**Choice of the biaxial strain in the (0001) plane for a given strain normal to the plane of FeNi4Pt (P3m1)**

Calculations with EAM in LAMMPS are used to find at which biaxial strain in the (0001) plane the strain normal to the plane of FeNi4Pt (P3m1) comes to −0.706 %, within 0.070 %. Calculations can be done at -1, -0.5, +0.5 and +1 % only.

We start at +0.5 %. The result is −0.366 %.

The last result is too high, and a crystal that is stretched in a plane usually gets thinner across it. The next setting is +1 %. It yields −0.735 %.

At +1 %, the result of −0.735 % lies within tolerance of the target. The search ends here.